# Finding the strain along [001] under uniaxial stress that gives GaCuSe2 (P4/mmm) a chosen volume per atom

The task here is to find the strain along [001] under uniaxial stress that brings the volume per atom of GaCuSe2 (P4/mmm) to 18.03 Å³, with a tolerance of 0.02 Å³. The answer comes from calculations with PET-MAD-S 1.6 using UPET. Calculations are available only at the following settings: -3, -1.5, 0, +1.5 and +3 %.

The search begins at +1.5 %, where the result is 18.32 Å³. The value so far is too high. Since stretching a crystal usually gives it more volume, the next setting should lie on the side this indicates, so we try 0 %. It gives 18.22 Å³. Taking the last two runs and joining them with a straight line, we expect the target at roughly -2.8 %. The closest available setting, -3 %, gives 18.04 Å³. This is within the tolerance of the target, so the search ends here.